The question is at which pressure the lattice parameter a of ZrMoN2 (P-3m1) reaches 2.9192 Å, within 0.0010 Å. This can be answered with calculations using PBEsol in VASP. Of all the settings one might want, only 0, 2.5, 5 and 7.5 GPa can actually be computed.

Starting at 0 GPa, the calculation gives 2.9379 Å. So far the result is too high, and because pressure usually shortens the lattice parameters, the search moves to 2.5 GPa. That run gives 2.9280 Å. A linear estimate based on the last two runs suggests 4.7 GPa. The closest setting is 5 GPa, and the calculation there gives 2.9189 Å. That falls within the tolerance around the target, which ends the search.